## Screening crystals of space group Pm that contain gallium by formation energy

Which of 11 crystals of space group Pm that contain gallium has a formation energy of −0.257 eV/atom, within 0.030 eV/atom? The formation energy is calculated with PBE in VASP for one candidate at a time.

Below, each candidate is listed with its mean atomic mass, which is already known.

```
candidate,mean atomic mass (u)
AlGa2InCu2O8,38.3
Ga5InN6,45.6
AlGa2BSb4,83.0
Al4GaInN6,31.4
Al3Ga2InN6,34.9
Al2Ga6Sb2AsP5,59.1
Al5GaSb3As2P,62.6
Ga2In2SeS3,68.0
Ca2Ga3Ag3,76.6
YScGaN3,40.9
Al7Ga2InP10,37.6
```

Since earlier results for crystals of space group Pm that contain gallium mostly pair a higher mean atomic mass with a higher formation energy, the candidates are chosen accordingly.

YScGaN3 is taken first, with a result of −1.109 eV/atom. The result is too low. The next candidate therefore has a higher mean atomic mass: AlGa2BSb4, at 83.0 u, which gives 0.082 eV/atom. The last two results, joined by a straight line, point to a mean atomic mass of about 71.0 u. The next candidate is Ga2In2SeS3, whose mean atomic mass of 68.0 u comes closest, and it gives −0.510 eV/atom. A linear estimate from the last two results places the target near a mean atomic mass of 74.4 u. The closest remaining candidate is Ca2Ga3Ag3, at 76.6 u, which yields −0.301 eV/atom. Across four runs, the search narrowed the mean atomic mass of the wanted crystal to the interval from 76.6 u to 83.0 u, as the results and the guiding rule require. The candidate list holds no untried crystal in that interval, and the search ends without a result. The closest value obtained was that of Ca2Ga3Ag3, −0.301 eV/atom.